The question is at which share of Ti replaced by Ta the volume per atom of BaTiO3 (cubic perovskite) comes to 14.022 Å³ to within 0.060 Å³. It is answered by calculations with SevenNet-0 in SevenNet 0.13.0. The protocol allows calculations at 0, 33.3, 66.7 and 100 % and at no intermediate or further settings.

Run 1, at 100 %, gives 14.177 Å³.

The first run used an end setting of the range and its result was too high, so only settings on one side remain. The next is 66.7 %, which gives 13.895 Å³.

No setting meets the tolerance. The target of 14.022 Å³ lies between the results for the neighbouring settings 66.7 % and 100 %, but neither result is close enough. The nearer is 66.7 %, with 13.895 Å³. A straight line between the two results reaches the target at about 82 %.